# Which of the crystals that contain sulfur has the band gap we want

Here we have 8 crystals that contain sulfur, and we want the one whose band gap is 1.630 eV, give or take 0.070 eV. The band gap of each candidate gets calculated with PBE in ABINIT, one after the other. From earlier calculations we already know the formation energy of each candidate:

```
candidate	structure	formation energy (eV/atom)
ZrSnS4	Imma	-0.90
Mg3Cd3Se2S4	P3m1	-0.99
Ga2CS	R3m	-0.07
HfSnS4	P2_1/c	-0.81
Zn4CdS5	I-4m2	-0.78
HgS	P6_3mc	-0.14
Mg6Se5S	P3m1	-1.28
Cd2SeS	R-3m	-0.50
```

Here is what guides the choice: among crystals that contain sulfur, a higher formation energy mostly goes with a smaller band gap, going by earlier results. We start with ZrSnS4, whose band gap comes out as 0.288 eV. This undershoots. The search turns to Mg6Se5S, whose formation energy is lower at −1.28 eV/atom. The result is 2.643 eV. From a straight line through the last two results, we'd want a formation energy around −1.12 eV/atom. That points to Mg3Cd3Se2S4 (−0.99 eV/atom), with a result of 1.658 eV. So this is the crystal we were looking for.